At what share of In replaced by Ga does the density of InAs (zinc blende) come to 5.531 g/cm³, within 0.010 g/cm³? This is answered by calculations with PBEsol, carried out in VASP. The settings covered by the runs are 0, 25, 50, 75 and 100 %. No other settings can be checked with this data.

A first run is made at 0 %. It gives 5.572 g/cm³.

The search started at one end of the available settings. That first value is too high, so the remaining candidates all lie on one side, and 50 % comes next. Its result is 5.464 g/cm³.

Drawing a straight line through the last two results puts the target near 19 %. The closest setting that can be used is 25 %, and it gives 5.526 g/cm³.

The result is within the tolerance, so the search stops here.

Below, the runs described in this section are gathered in one table, kept in the order in which they were made.

\begin{tabular}{lr}
\hline
share replaced (\%) & density (g/cm³) \\
\hline
0 & 5.572 \\
50 & 5.464 \\
25 & 5.526 \\
\hline
\end{tabular}